At what biaxial strain in the (001) plane does HfV2MoN4 (P2/m) have a density of states near the Fermi level of 0.364 states/eV per atom, to within 0.004 states/eV per atom? I find out with calculations in VASP 6.6.1, using PBE. For this question I am restricted to runs at -2.4, -1.6, -0.8 and 0 %.

At 0 % the result is 0.423 states/eV per atom.

I began at an extreme setting, and the value came out too high. That leaves the settings on a single side, and of these I take -0.8 % next. The result is 0.392 states/eV per atom.

A linear estimate from the last two runs puts the target near -1.52 %. I run at -1.6 %, the closest available setting, and get 0.364 states/eV per atom.

This meets the target of 0.364 states/eV per atom within the tolerance, so no further run is needed.